To find out at which biaxial strain in the (010) plane the volume per atom of WMo3Te4Se4 (Imm2) equals 24.53 Å³ to within 0.04 Å³, a series of rVV10 calculations was run in the unnamed plane-wave code. Only the settings 0, +0.75, +1.5 and +2.25 % were available for the runs.

The search begins at 0 %, where the result is 24.03 Å³. Physics gives a clear hint here: stretching a crystal usually gives it more volume. With the value too low, the next setting to try was +0.75 %, and it produced 24.29 Å³.

A straight line through the last two runs reaches the target at about +1.44 %, so the next run was made at the nearest available setting, +1.5 %, which gives 24.55 Å³. As this falls within the allowed deviation from 24.53 Å³, the search stopped here, having taken three runs in total.

The table below lists all of the runs described above, in the order in which they were carried out.

```
strain (%)  volume per atom (Å³)
0                          24.03
0.75                       24.29
1.5                        24.55
```